# Finding the share of In replaced by Bi that gives GaIn3O6 (R3) a chosen formation energy

We look for the share of In replaced by Bi that brings the formation energy of GaIn3O6 (R3) to -1.553 eV/atom, with a tolerance of 0.020 eV/atom, using SevenNet-0 calculations in SevenNet. The set of available settings is limited to 0, 33.3, 66.7 and 100 %.

We start at 100 %, which gives -1.337 eV/atom. At the extreme setting the value is too high. With no setting further out to try, the search has to continue on the opposite side, and 33.3 % is the next candidate. Its result is -1.541 eV/atom. The target of -1.553 eV/atom is met within the tolerance, and the search ends here.